To find an elastic constant C11 of 213 GPa within 10 GPa among 11 crystals that contain zirconium, candidates are calculated one at a time with PET-OMat-S in UPET 0.3.1. Values of mean nearest-neighbour distance for all candidates, taken from earlier calculations, are as follows.

```
candidate,mean nearest-neighbour distance (Å)
ZrHfAs3Se (P4mm),2.80
ZrSi5SnC5 (P3),2.00
Zr4As4C (I4/mmm),2.53
ZrHf2MoN4 (P3m1),2.25
ZrInIr4 (F-43m),2.78
BaZrPCl (R3m),2.79
MgZr4AlC2 (P-6m2),2.52
ZrHfNbN3 (P-3m1),2.25
ZrSeS (R3m),2.62
ZrTaCN (P4/mmm),2.26
ZrSi5C6 (P3m1),1.92
```

Since earlier results for crystals that contain zirconium show that a larger mean nearest-neighbour distance mostly goes with a lower elastic constant C11, the choice follows this trend.

For the first candidate, ZrHfNbN3, the elastic constant C11 is 410 GPa. Being too high, the result calls for a larger mean nearest-neighbour distance. ZrSeS, with 2.62 Å, gives 76 GPa. The straight line through the last two results reaches the target near a mean nearest-neighbour distance of 2.47 Å. The nearest candidate left is MgZr4AlC2 (2.52 Å), with 208 GPa. This crystal matches the target of 213 GPa within tolerance and is the one sought, found after three runs.